A search among crystals that contain gallium for a chosen minimum direct gap

Here the question is which of 11 crystals that contain gallium reaches a minimum direct gap of 1.70 eV, give or take 0.20 eV. The minimum direct gap is computed for one candidate at a time, with G0W0@r2SCAN in VASP 6.6.1. All calculations start from structures previously relaxed with HSE06. The mean atomic mass of each candidate is already known and is listed below.

| candidate | structure | mean atomic mass (u) |
|---|---|---|
| Ga3In2As5 | Imm2 | 81 |
| AlGa2As2P | Imm2 | 58 |
| ScGaB2O6 | R-3 | 23 |
| Ga2Ag2TeSe3 | C2 | 90 |
| AlGa4InN6 | Cmmm | 42 |
| GaAlP2 | P3m1 | 40 |
| Ga2B3N5 | Cm | 24 |
| LaGaAu2O4 | C2/m | 83 |
| Ga3Sb2As5 | Imm2 | 83 |
| Sc3Ga3WO12 | R3 | 38 |
| Al3Ga3Sb2As3P | Cm | 66 |

Earlier results for crystals that contain gallium show that those with a higher mean atomic mass mostly have a smaller minimum direct gap, and we use this to guide the choice. First, GaAlP2 is calculated, with a result of 2.60 eV. The result lies above the target, so we pick AlGa2As2P, whose mean atomic mass of 58 u is higher. Its result is 2.15 eV. A linear estimate from the last two results places the target near a mean atomic mass of 76 u. The nearest remaining candidate is Ga3In2As5 (81 u), which yields 0.87 eV. From a straight line through the two most recent results, the target corresponds to a mean atomic mass of about 66 u. The closest remaining crystal is Al3Ga3Sb2As3P (66 u), with a result of 1.86 eV. The result is within the tolerance, so this is the crystal we were looking for.